### Finding the strain along [001] under uniaxial stress that gives YAlGaN3 (Cm) the wanted band gap

Using LDA in SIESTA, we look for the strain along [001] under uniaxial stress at which YAlGaN3 (Cm) has a band gap of 2.235 eV, give or take 0.010 eV. The geometries come from an earlier relaxation with PBE. Calculations are only available at the following settings: -1.5, -0.75, 0, +0.75 and +1.5 %.

To begin with, we calculate at 0 % and get 2.292 eV.

The result is too high, and with just one run the direction is unclear. We therefore try −0.75 %, which gives 2.239 eV.

That is within the tolerance, so the search stops here.